Out of 13 crystals of space group Cm we seek one whose band gap is 0.5 eV to within 0.1 eV, computing the band gap for one candidate at a time with PBE in CP2K. The geometries come from a prior relaxation with PBEsol, a method other than the one used for the properties.

The following table lists the candidates with their mean atomic mass, which is known beforehand.

```
candidate    mean atomic mass (u)
Na3AgH4O4                   20.41
Sc6AlInN8                   32.72
Na3AuH4O4                   27.83
Ga3AsPN                     54.85
MgMnTeSe                    71.45
Zn2MoSiO7                   33.34
Bi2Sb2Te5Se                137.85
Cr2WMo5N8                   54.98
Al3InO6                     29.18
AlIn5N6                     57.09
Si3Ge2Sn3C4                 52.81
ScAl3N4                     22.74
Si3Ge2                      45.90
```

Earlier results for crystals of space group Cm show that those with a higher mean atomic mass mostly have a smaller band gap. This guides the choice of the next candidate.

Candidate 1 is Si3Ge2Sn3C4, giving 0.0 eV. Because the last result falls short of the target, Si3Ge2 is taken next for its lower mean atomic mass of 45.90 u. Its result is 0.6 eV. With this the search is complete. This crystal meets the target of 0.5 eV within the tolerance.